**Tuning the volume per atom of TiWO5 (Pmn2_1) through the biaxial strain in the (001) plane**

This search targets a volume per atom of 13.245 Å³ (within 0.020 Å³) for TiWO5 (Pmn2_1) by varying the biaxial strain in the (001) plane. All runs use PET-OMAD-S in UPET 0.3.1. The settings available to me were -1, -0.5, 0, +0.5 and +1 %, and I have no results in between.

At 0 %, the first calculation yields 13.073 Å³. At this point my result was too low. It is known that stretching a crystal usually gives it more volume, so the next setting I chose was +1 %, and it yielded 13.232 Å³. The result agrees with 13.245 Å³ within the tolerance, which concluded the search. In total I made two runs.